**Searching among point defects in crystals that contain barium for a chosen gap between filled and empty levels**

The aim is to find which of 9 point defects in crystals that contain barium has a gap between filled and empty levels of 7.3 eV, within 0.2 eV. The gap between filled and empty levels is calculated with HSE06 in VASP 6.6.1, one candidate at a time. Previous calculations supply the change in volume per atom of all candidates, as shown in the table below.

```
candidate,crystal structure,defect,change in volume (%)
Ba5Ta4O15,P-3m1,"As-doped, cell of 24 atoms",10.152
BaTe,CsCl type,"Br-doped, cell of 32 atoms",-0.894
Ba3SrTa2O9,P6_3/m,"Se-doped, cell of 30 atoms",3.143
BaTiO3,R3m,25% Si,5.088
BaMgF4,Cmc2_1,12.5% Cl,13.838
BaB6,Pm-3m,"Sr-doped, cell of 56 atoms",-0.622
Ba3Nb2O8,R-3m,12.5% S,11.040
BaSnO3,cubic perovskite,16.7% S,12.262
Ba2MgAs2,Cmc2_1,"Rb-doped, cell of 30 atoms",0.214
```

The search is guided by a trend seen in earlier results for point defects in crystals that contain barium, where a larger change in volume per atom mostly comes with a larger gap between filled and empty levels.

The first candidate is As-doped Ba5Ta4O15, and its gap between filled and empty levels comes out as 0.0 eV. The value is below the target. The next candidate therefore has a larger change in volume per atom: BaMgF4 with 12.5% Cl, at 13.838 %, gives 7.4 eV. The result falls within the tolerance, so this crystal is the one sought, found after two runs.